Target: a change in volume per atom of 2.91 % within 0.10 %, among 9 indium-doped crystals that contain selenium. Each candidate is calculated in turn with LDA in VASP 6.6.1. Each candidate's distance to the site's neighbours is already known from earlier calculations:

```
candidate   crystal structure                      defect  mean distance to neighbours (Å)
NiSe                NiAs type  In-doped, cell of 32 atoms                             2.65
Mg5Te3Se2                R-3m  In-doped, cell of 30 atoms                             2.92
Cd6TeSe5                   R3  In-doped, cell of 24 atoms                             2.73
Ge2SnTe2Se               P3m1  In-doped, cell of 24 atoms                             3.03
ZnCdSe2                   R3m  In-doped, cell of 28 atoms                             2.69
ZnCdSeS                  P3m1  In-doped, cell of 36 atoms                             2.57
Ge3TeSeS                 P3m1  In-doped, cell of 24 atoms                             2.83
SnPbSe2                  R-3m  In-doped, cell of 28 atoms                             2.98
Sn2TeSe                  R-3m  In-doped, cell of 28 atoms                             3.03
```

Among indium-doped crystals that contain selenium, those with a larger distance to the site's neighbours have mostly had a smaller change in volume per atom in earlier results, which guides the search.

1. First candidate: In-doped NiSe, 3.76 %.
2. Above the target, so a larger distance to the site's neighbours is tried next. In-doped Cd6TeSe5, at 2.73 Å, gives 1.27 %.
3. A straight line through the last two results puts the target at a distance to the site's neighbours of about 2.68 Å. Nearest among those left is In-doped ZnCdSe2 (2.69 Å), giving 2.93 %.

Done after three runs: In-doped ZnCdSe2 reaches 2.93 %.